# Screening crystals of space group P4/mbm that contain oxygen for a required formation energy

We look among 8 crystals of space group P4/mbm that contain oxygen for one with a formation energy of -2.77 eV/atom, to within 0.02 eV/atom. Each candidate is calculated separately with PBE in GPAW.

The table below lists the volume per atom of each candidate, taken from earlier calculations.

```
candidate	volume per atom (Å³)
SrHfO3	14.094
NaSbO3	11.922
Sr2TiSnO6	12.921
Sr2ZrSnO6	13.893
LiTaO3	11.633
SrSnO3	13.690
Sr2HfSnO6	13.855
NaNbO3	12.147
```

We rely on a trend seen earlier for crystals of space group P4/mbm that contain oxygen: where the volume per atom is larger, the formation energy is mostly lower. This helps decide which candidate comes next. Starting with SrSnO3, we obtain -2.19 eV/atom. To bring the value down toward the target, we try a larger volume per atom. SrHfO3, at 14.094 Å³, gives -3.31 eV/atom. According to a straight line through the two most recent results, the target corresponds to a volume per atom of about 13.899 Å³. The candidate closest to this value is Sr2ZrSnO6, with 13.893 Å³, and it produces -2.76 eV/atom. This crystal falls within the tolerance of the target, so the search ends with it.